For AlGa4SbAs4 (Cm), the mean nearest-neighbour distance is to be brought to 2.4369 Å, within 0.0020 Å, by choosing the share of As replaced by P. Calculations with GFN1-xTB in tblite 0.8.0 at different settings settle the question. Here the available settings are 0, 25, 50 and 75 %, and results exist for no others.

At 0 %, the first run gives a value of 2.4790 Å. We started at one end of the available settings, and the value there is too high. Only the settings on the opposite side can help, so the next run uses 50 % and yields 2.4445 Å. This moved towards the target but fell short, so we go further, to 75 %, and obtain 2.4367 Å. The search is finished after three runs, since 2.4367 Å at 75 % meets the target of 2.4369 Å.

In order of execution, the runs just described are summarised below.

| share replaced (%) | mean nearest-neighbour distance (Å) |
|---|---|
| 0 | 2.4790 |
| 50 | 2.4445 |
| 75 | 2.4367 |